## Finding the right biaxial strain in the (0001) plane for a chosen mean nearest-neighbour distance in GaInSb2 (P3m1)

Calculations with WC, run in SIESTA, are used to find the biaxial strain in the (0001) plane that brings the mean nearest-neighbour distance of GaInSb2 (P3m1) to 2.6956 Å, allowing 0.0020 Å either way. Only certain settings are open to the calculations here, namely -2, -1, 0, +1 and +2 %.

The first run, at 0 %, gives 2.7148 Å.

At this point the value is too high. It is well established that stretching a crystal usually moves its atoms apart, so -1 % is the sensible next step. It gives 2.7045 Å.

A straight line through the last two runs reaches the target at about -1.9 %. The nearest available setting is -2 %, which gives 2.6945 Å.

The result is within the tolerance, so the search finishes after three runs.